# Search over biaxial strain in the (001) plane for a target lattice thermal conductivity at 300 K of AlP (zinc blende)

Calculations with PBEsol in VASP 6.6.1 are used to find the biaxial strain in the (001) plane at which the lattice thermal conductivity at 300 K of AlP (zinc blende) comes to 84.4 W/(m K), within 0.2 W/(m K). For this question, results can be obtained at -1, 0, +1 and +2 % only.

A first run was made at 0 %, giving 85.2 W/(m K).

This value is too high, and from a single run the direction of the correction cannot be told, so a second run was made at +1 %. It gave 84.3 W/(m K).

The tolerance is met, so the search is ended here.